# Locating the biaxial strain in the (001) plane at which RuAs2 (Pnnm) reaches a set maximum zone-centre phonon frequency without LO shift

The aim is to find the biaxial strain in the (001) plane at which RuAs2 (Pnnm) has a maximum zone-centre phonon frequency without LO shift of 314 cm⁻¹, to within 2 cm⁻¹. Calculations use PET-MAD-S 1.6 in UPET. The setting can take the values -1, 0, +1 and +2 %, and runs at intermediate settings are not possible.

At +2 %, the first result is 289 cm⁻¹. Run one was made at the edge of the available settings. Its value was too low, which leaves settings on one side only. Setting 0 % comes next and gives 309 cm⁻¹.

Going further in the same direction, the run at -1 % gives 318 cm⁻¹. Between the neighbouring settings -1 % and 0 %, the result passes 314 cm⁻¹, but neither setting lands within the tolerance. The best available is -1 %, which gives 318 cm⁻¹. Interpolating linearly between the two results gives an estimate of about -0.6 %.